### Matching a wanted Debye temperature within crystals of space group C2/m

This search looks for a crystal with a Debye temperature of 793 K, within 10 K, among 10 crystals of space group C2/m. Each candidate in turn gets a rigid-ion Morse calculation in LAMMPS 22 Jul 2025. The table below collects the mean nearest-neighbour distance of the candidates from earlier calculations.

| candidate | mean nearest-neighbour distance (Å) |
|---|---|
| Mg2Zn2SiSnO8 | 1.914 |
| Mg4ZrGeO8 | 1.958 |
| CaZn3O4 | 2.086 |
| LiAlCo2O4 | 1.969 |
| GeO2 | 1.856 |
| MgZnSiO4 | 1.744 |
| Ba4TiSnO8 | 2.207 |
| Al2O3 | 1.743 |
| Si2GeSnO8 | 1.827 |
| Mg4SiSnO8 | 1.918 |

For crystals of space group C2/m, earlier results indicate that the mean nearest-neighbour distance and the Debye temperature mostly move in opposite directions. The search therefore picks candidates by their mean nearest-neighbour distance. We start with Mg2Zn2SiSnO8, which gives 550 K. To bring the result up toward the target, we choose a smaller mean nearest-neighbour distance: MgZnSiO4 with 1.744 Å, giving 529 K. The value for MgZnSiO4 departs from the target instead of approaching it, so the mean nearest-neighbour distance alone does not guide the search reliably. Further candidates follow. Since the value is too low, the next choice is Al2O3, with a smaller mean nearest-neighbour distance of 1.743 Å. The calculation returns 799 K. With 799 K, Al2O3 falls within the tolerance, and the search stops after three runs.